This search looks for the pressure that brings the volume per atom of CaZrI2O2 (P4mm) to 20.86 Å³ within 0.05 Å³, using GPAW with PBE+D3(BJ). The set of settings that can be run is fixed to 0, 0.5, 1 and 2 GPa.

Our first setting is 0 GPa, which gives 21.93 Å³. The result so far is too high. Since pressure lowers the volume per atom, the next run moves to 0.5 GPa, which gives 21.60 Å³.

The last two results, joined by a straight line, point to about 1.62 GPa. Running at the nearest available setting, 2 GPa, gives 20.85 Å³. Since the value is within the tolerance, the workflow stops at this point.